**Finding a wanted formation energy among crystals that contain gallium**

In this section I look among 15 crystals that contain gallium for one whose formation energy is -1.907 eV/atom, to within 0.080 eV/atom. Each candidate was calculated in turn with r2SCAN+rVV10, using the unnamed code. From earlier calculations, the mean nearest-neighbour distance of each candidate is already known. I list these values in the following table.

```
candidate    structure  mean nearest-neighbour distance (Å)
LiGaS2           I-42d                                 2.31
Al3GaInAs5         R3m                                 2.46
Na2GaCoO4         C2/m                                 2.04
GaIn3Te2Se2       P3m1                                 2.68
ScAlGa2O6           P1                                 1.85
Ga2In3P5         I-4m2                                 2.44
GaAg6Sn          P-6m2                                 2.89
YGaInN3           P3m1                                 2.27
Y3GaInN5           R3m                                 2.34
AlGaBi2O6           R3                                 1.98
GaIn5As2P4          P1                                 2.49
Ga2GeSb2Se7       P3m1                                 2.68
V3Ga3N8            P-6                                 1.79
Ga2GeSb2Te7       P3m1                                 2.89
Ga3B5P2N6         P3m1                                 1.73
```

My choice is guided by earlier results for crystals that contain gallium, in which those with a larger mean nearest-neighbour distance mostly also show a higher formation energy.

The first candidate is GaAg6Sn, with a formation energy of 0.016 eV/atom. The result is above the target. Moving to a smaller mean nearest-neighbour distance, I took Na2GaCoO4, at 2.04 Å, which gives -1.860 eV/atom. The search is over: this is the crystal that meets the target of -1.907 eV/atom.